Which biaxial strain in the (0001) plane gives NaRhO2 (R-3m) the wanted effective electron mass

For NaRhO2 (R-3m), we vary the biaxial strain in the (0001) plane and calculate the effective electron mass with PBEsol in VASP 6.6.1 until it meets 0.737 mₑ, within 0.008 mₑ. The search is limited to the settings -4.5, -3, -1.5 and 0 %.

Starting at −3 %, the calculation gives 0.758 mₑ. Too high, and with only one run the right direction is unclear, so we probe −1.5 %, which returns 0.789 mₑ. A linear estimate from the last two runs puts the target near −4.0 %. We run at −4.5 %, the closest available setting, and obtain 0.720 mₑ. Both neighbouring settings, −4.5 % and −3 %, miss the tolerance, although their results lie on either side of the target of 0.737 mₑ. Of the two, −4.5 % is closer, with 0.720 mₑ. A linear estimate puts the target at about −3.8 %.